This search looked for a crystal among 10 crystals that contain aluminium with a bulk modulus of 187.2 GPa, within 6.0 GPa. The bulk modulus was computed one candidate at a time, with PBEsol in the unnamed plane-wave code. The table below lists the formation energy of each candidate, taken from earlier calculations.

```
candidate    structure  formation energy (eV/atom)
LiAlTe2          I-42d                      -0.668
Sc3Al2N5          C2/m                      -1.691
Al8As4P3N          R3m                      -0.477
AlAuS2        P6_3/mmc                      -0.753
Sc3Al3Ga2Ir      P-62m                      -0.813
AlGaSbP           Pmm2                      -0.236
AlGaO3              R3                      -2.439
Sc4AlInN6         C2/m                      -1.498
ZrHf3Al2C2        P3m1                      -0.728
Al6GaBAs8         P3m1                      -0.270
```

Among crystals that contain aluminium, a higher formation energy had mostly come with a lower bulk modulus in earlier results, so this trend was followed when picking candidates.

1. First, LiAlTe2 was calculated, giving a bulk modulus of 29.8 GPa.
2. The value was too low. The next candidate therefore had a lower formation energy: AlGaO3, with -2.439 eV/atom, which gave 189.1 GPa.

The search finished with AlGaO3, whose result of 189.1 GPa met the target after two runs.